Search among films that contain aluminium for a given ionisation energy

Of 8 films that contain aluminium, the one whose ionisation energy equals 5.470 eV to within 0.080 eV is to be identified. Calculations are done singly, with vdW-DF-cx using SIESTA 5.4.2. Structural relaxation was carried out separately, with r2SCAN, before the present calculations. Earlier calculations provide the band gap for every candidate, as given in the following table.

| candidate | crystal structure | film | band gap (eV) |
|---|---|---|---|
| Al2GaIn2As5(11-20) | R3m | 6.2 Å | 0.500 |
| Al3InN4(010) | Cm | 8.0 Å | 1.621 |
| ScAl3N4(11-20) | P3m1 | 8.0 Å | 2.543 |
| Al5AsP4(100) | Imm2 | 7.8 Å | 1.396 |
| AlN(10-10) | wurtzite | 8.1 Å | 2.611 |
| Sc4AlGaN6(010) | C2/m | 13.8 Å | 0.648 |
| Al4SbAs2P(11-20) | P3m1 | 4.1 Å | 1.882 |
| Sc4AlN5(010) | Immm | 8.9 Å | 0.346 |

In earlier work on films that contain aluminium, crystals with a larger band gap have mostly shown a higher ionisation energy. The next candidate is chosen with this in mind. For Al3InN4(010), the first candidate, the calculation gave 5.380 eV. The value lies below the target. The next calculation was for Al4SbAs2P(11-20), which has a larger band gap (1.882 eV), and the result was 5.432 eV. Al4SbAs2P(11-20) meets the target of 5.470 eV, with 5.432 eV. The search took two runs.